At which biaxial strain in the (001) plane does HfTiO4 (Pmmm) have a band gap of 1.94 eV, within 0.01 eV? We answer this question with PBEsol calculations in Quantum ESPRESSO 7.5. Only the settings -2, -1, 0, +1 and +2 % are open to us for calculations.

At 0 %, our first run yields 1.91 eV.
This is too low, and one run does not show which way to move, so we make a second run at +2 %. It gives 1.84 eV.
From a linear estimate based on the last two runs, we expect the target near -0.9 %. We run at -1 %, the closest available setting, and obtain 1.94 eV.
The run at -1 % gives 1.94 eV and so meets the target. In all, we make three runs.